Sought here is a crystal among 10 crystals of the Cu3Au type with a maximum atomic spin moment of 6.59 μB, within 0.20 μB. Values come from PBEsol in the unnamed plane-wave code, one candidate at a time. Known values of the volume per atom, from earlier calculations, for each candidate:

```
candidate  volume per atom (Å³)
ErGa3                     18.05
Co3Pt                     11.75
EuSn3                     25.68
MnAl3                     13.89
Ni3Pd                     11.54
GdPt3                     16.99
Al3Mo                     14.90
Fe3Ni                     10.51
EuSi3                     17.20
TiCu3                     12.84
```

For crystals of the Cu3Au type, a larger volume per atom has mostly gone with a larger maximum atomic spin moment in earlier results. The choice is guided by that.

Starting with MnAl3 gives 2.04 μB. Too low. Turning to a larger volume per atom, the next candidate is ErGa3 (18.05 Å³), which gives 2.51 μB. Since the result falls short of the target, EuSn3 follows, with a larger volume per atom of 25.68 Å³, and yields 6.69 μB. That matches the target of 6.59 μB, so this is the crystal the search was looking for. Total: three runs.